The strain along [1-100] under uniaxial stress is sought at which SiC (R3m) has a transverse strain of -0.22 %, with a tolerance of 0.05 %. Calculations with PBEsol in VASP 6.6.1 decide the question. The set of permitted settings is restricted to -3, -1.5, +1.5 and +3 %.

The first run, at -1.5 %, gives 0.24 %.

The setting +3 % is chosen next, since the value so far is too high and a crystal that is stretched in one direction usually shrinks across it. The calculation at +3 % gives -0.42 %.

A straight line through the last two runs reaches the target at about +1.6 %. The nearest available setting is +1.5 %, which gives -0.22 %.

The result lies within the tolerance, so the search ends here.